Finding the biaxial strain in the (0001) plane at which TaMoSeS3 (P3m1) has a given volume per atom

The task is to find the biaxial strain in the (0001) plane at which TaMoSeS3 (P3m1) has a volume per atom of 19.6 Å³. A deviation of 0.1 Å³ is allowed. Each run is a calculation with PBE+D3(BJ), done in VASP. The runs can be done at 0, +1, +2 and +3 %. No other settings are possible.

The first setting is 0 %. The value there is 18.6 Å³. The value so far is too low. We know that stretching a crystal usually gives it more volume. So the next setting is +1 %, on the side this points to. It gives 18.9 Å³. Fit a straight line to the last two points. The target falls at about +3.3 %. So the next run is at +3 %. It gives 19.6 Å³. This meets the target of 19.6 Å³ within the tolerance. The search took three runs.